Exercise: search 15 crystals that contain aluminium for a band gap of 3.426 eV. The tolerance is 0.200 eV. We calculate one candidate at a time with r2SCAN in VASP.

The following table lists the mean atomic mass of each candidate, which is known beforehand.

```
candidate	mean atomic mass (u)
AlWMo2 (P4_2/mmc)	101
LuAlO3 (P2_1/m)	50
LuAl2BiO6 (R3)	53
ZrTaAlC (P-3m1)	78
AlB2N3 (Cmc2_1)	15
Al3SbAsP (Pmm2)	51
AlCu2Au (Heusler)	88
Al2In4As3P3 (Cm)	69
LaAl2 (cubic Laves)	64
Zr2AlRh4Pb (R-3m)	104
AlGa2B3N6 (Cm)	24
Sc2AlGaS6 (Cm)	38
Al5InSbAs3P2 (P1)	55
AlAuTeSe (P4mm)	108
HfAl3 (I4/mmm)	65
```

Earlier results for crystals that contain aluminium show a trend. Those with a higher mean atomic mass mostly have a smaller band gap. We use this to guide the choice. A first calculation for LaAl2 yields a band gap of 0.000 eV. Too low. Next comes AlB2N3, with a lower mean atomic mass of 15 u. It yields 4.981 eV. From the last two points, a straight line predicts a mean atomic mass of roughly 30 u. The nearest remaining crystal is AlGa2B3N6, with 24 u. It yields 3.551 eV. The result for AlGa2B3N6, 3.551 eV, meets the target of 3.426 eV. The search took three runs.